At what pressure does the minimum direct gap of AlGa2N3 (P3m1) reach 3.70 eV, within 0.03 eV? Calculations with HSE06@PBE in GPAW 26.7.0 are used to answer this. The crystal structures were relaxed beforehand with PBEsol. The available settings are limited to 0, 4, 8, 12 and 16 GPa.

We start at 12 GPa, which gives 4.13 eV. This lies above the target, and the direction is not yet known. The second run, at 8 GPa, gives 3.99 eV. Drawing a straight line through the last two results gives about -0.3 GPa for the target. We use 0 GPa, the nearest available setting, and obtain 3.69 eV. With this result inside the tolerance, the search is complete after three runs.